Among 14 crystals of two elements, one with a density of 4.32 g/cm³, within 0.30 g/cm³, was to be found. Candidates were calculated one at a time with PBE in VASP. Below, each candidate is given with its mean atomic mass, which was known in advance.

```
candidate	structure	mean atomic mass (u)
SbC	rock salt	66.9
Al5P2	P6mm	28.1
TaH4	F-43m	37.0
Mn2Ni	antifluorite	56.2
WTe3	Fm-3m	141.7
Na4Au	I422	57.8
Ge4I	Im-3m	83.5
ZrC7	P-43m	21.9
Si5Ge	P-62m	35.5
Li4Si	P6/mmm	11.2
Ta4Mo	Im-3m	163.9
Ga2N	C222	51.2
GaN	Cm	41.9
SiGe3	P4/mmm	61.5
```

Earlier results for crystals of two elements show that those with a higher mean atomic mass mostly have a higher density, and this was used to guide the choice of candidates.

A value of 1.00 g/cm³ was obtained for Li4Si, the first candidate.

Too low, so the search moved to a higher mean atomic mass, choosing Mn2Ni at 56.2 u. It gave 6.09 g/cm³.

From a straight line through the last two results, a mean atomic mass of about 40.6 u would be needed. GaN, with 41.9 u, is the closest of those left and gave 5.91 g/cm³.

The result exceeded the target, and ZrC7, whose mean atomic mass was 21.9 u, was chosen for its lower mean atomic mass. It gave 4.43 g/cm³.

This lies within the tolerance, and the search was stopped after four runs, with this crystal as the result.